This record asks which of 11 films that contain selenium has a minimum direct gap of 2.8 eV, to within 0.1 eV. The minimum direct gap is calculated for one candidate at a time with PBE in the unnamed plane-wave code.

Values of mean nearest-neighbour distance from earlier calculations are listed for every candidate below.

| candidate | crystal structure | film | mean nearest-neighbour distance (Å) |
|---|---|---|---|
| Cd2SeS(110) | – | 9 Å, S at the surface | 2.549 |
| BiSbSe3(100) | Pnma | 5.8 Å | 2.709 |
| Mg3HgSeS3(11-20) | P3m1 | 4.1 Å | 2.480 |
| Pb7SeS6(100) | C2/m | 8.6 Å | 2.746 |
| GeSnTeSe(11-20) | R3m | 10.6 Å | 2.703 |
| Pb2SeS(110) | P4mm | 15.3 Å | 2.852 |
| Mg6Te2SeS3(10-10) | P31m | 19.2 Å | 2.511 |
| Cd5Se2S3(010) | Cm | 4.3 Å | 2.506 |
| BiSeCl(010) | Pnma | 8.3 Å | 2.663 |
| LuYSe2F2(11-20) | R-3m | 4.0 Å | 2.434 |
| AlAgSe2(110) | I-42d | 10.7 Å | 2.442 |

For films that contain selenium, earlier results link a larger mean nearest-neighbour distance to a smaller minimum direct gap in most cases, so candidates were chosen with this in mind.

1. The search begins with BiSeCl(010), whose minimum direct gap comes out at 2.1 eV.
2. With the result too low, the next choice is Mg6Te2SeS3(10-10), which has a smaller mean nearest-neighbour distance (2.511 Å). The calculation gives 2.4 eV.
3. The value is below the target, so LuYSe2F2(11-20) is chosen for its smaller mean nearest-neighbour distance of 2.434 Å. Its result is 2.8 eV.

The search ends with this crystal, whose result is within the tolerance.